For CdHgS2 (P3m1), the aim was to find the strain along [11-20] under uniaxial stress at which the volume per atom reaches 24.47 Å³, to within 0.01 Å³. The calculations were made with LDA in SIESTA. The calculations can only be carried out at -2, -1, 0, +1 and +2 %, so the answer is limited to these settings.

The first run, at 0 %, gave 24.38 Å³.

It is known that stretching a crystal usually gives it more volume. As the value was too low, the next run used +2 %, and the result was 24.47 Å³. As this is within the tolerance, no further runs were needed. The search took two runs in total.